Let us find the biaxial strain in the (0001) plane at which LiCl (wurtzite) reaches a volume per atom of 20.11 Å³, to within 0.02 Å³. We try settings one at a time, calculating each with VASP at the PBEsol level. The available settings are limited to -2.4, -1.6, -0.8 and 0 %.

As a starting point we take -1.6 %, which gives 19.82 Å³. So far the result is too low. Here it helps that stretching a crystal usually gives it more volume. Following that, we move to -0.8 %, which gives 19.98 Å³. The last two runs define a straight line that meets the target at around -0.15 %. At 0 %, the closest setting, we get 20.12 Å³. That is close enough to the target of 20.11 Å³, and we can stop.